Searching crystals of space group P4mm for a crystal with a wanted volume per atom

Using SIESTA with optB88-vdW, we calculate the volume per atom of 9 crystals of space group P4mm, one at a time, until one reaches 33.17 Å³ within 0.30 Å³.

The candidates and their known mean atomic mass are as follows.

| candidate | mean atomic mass (u) |
|---|---|
| Ni3PdPt2Si6 | 70 |
| CoNiPd2Si4 | 55 |
| KNbO3 | 36 |
| BaCaTi2O6 | 37 |
| Ag4SbAs | 105 |
| CaLi2ZrAs4 | 56 |
| CdSnTe2 | 122 |
| LuScBr2O2 | 69 |
| BaTiO3 | 47 |

Among crystals of space group P4mm, a higher mean atomic mass has mostly gone with a larger volume per atom in earlier results. We use this to pick candidates. We start with CaLi2ZrAs4, which gives 19.53 Å³. The value is too low, and CdSnTe2, having a higher mean atomic mass of 122 u, is therefore examined. It gives 33.35 Å³. CdSnTe2 yields 33.35 Å³, close enough to 33.17 Å³. In all, two runs were needed.